The aim is to find the pressure at which the change in volume per atom of Y2C (R-3m) reaches -4.46 %, within 0.30 %. This is determined by calculations with PW91 in VASP. Calculations are available only at 1.5, 3, 4.5 and 6 GPa.

The search was started at 4.5 GPa, where a value of -6.43 % was obtained.
The value falls short of the target, and with a single point the direction of change is unknown. A second calculation at 1.5 GPa gave -2.38 %.
A linear estimate from the last two results places the target near 3.0 GPa. The closest available setting is 3 GPa, which gave -4.49 %.
With this result inside the tolerance, the search was concluded after three runs.